This search looks for the biaxial strain in the (0001) plane that gives Si12Ge3Sn (R3m) a volume per atom of 21.6 Å³. The tolerance is 0.1 Å³. Each run uses r2SCAN in VASP. Settings are fixed in advance. They are -1.5, -0.75, 0, +0.75 and +1.5 %, and runs are possible at these only.

At 0 %, the first calculation gives 21.4 Å³. The value so far is too low. It is known that stretching a crystal usually gives it more volume. The next setting is therefore +0.75 %. It gives 21.6 Å³. This is within the tolerance. The search ends.